# Adjusting biaxial strain in the (0001) plane to reach a target volume per atom for CrSi2 (P6_422)

I want the biaxial strain in the (0001) plane that brings the volume per atom of CrSi2 (P6_422) to 11.66 Å³, within 0.02 Å³, and I find it through SevenNet-0 calculations in SevenNet. Only the following settings can be used for a run: -2.25, -1.5, -0.75 and 0 %.

I start at 0 %, which gives 11.89 Å³. The value so far is too high. Since stretching a crystal usually gives it more volume, I moved to -1.5 %, which gave 11.72 Å³. From the last two runs, a linear estimate gives roughly -2.03 %. I use -2.25 %, as close as the settings allow, and get 11.63 Å³. No setting meets the target. Settings -2.25 % and -1.5 % are neighbours, and 11.66 Å³ falls between their results, yet both miss by more than the tolerance. I report -2.25 % as the closest, at 11.63 Å³, and note that linear interpolation puts the target near -2.00 %.